The aim of this part of the work was to locate the thickness of a film with (11-20) faces for which the minimum direct gap of LiBC (P6_3/mmc) equals 0.87 eV within a tolerance of 0.03 eV. The calculations were carried out with vdW-DF-cx in VASP. Prior to these calculations, the crystal structures were relaxed with r2SCAN. Since runs are possible only at 4.1, 5.5, 6.9 and 8.2 Å, the answer is restricted to these values.

We began at 6.9 Å, where the calculation yields 1.13 eV.

This value is too high, and since a single run does not show in which direction to proceed, a second calculation was performed at 5.5 Å, giving 0.86 eV.

This value lies within the tolerance, so the search was complete after two runs.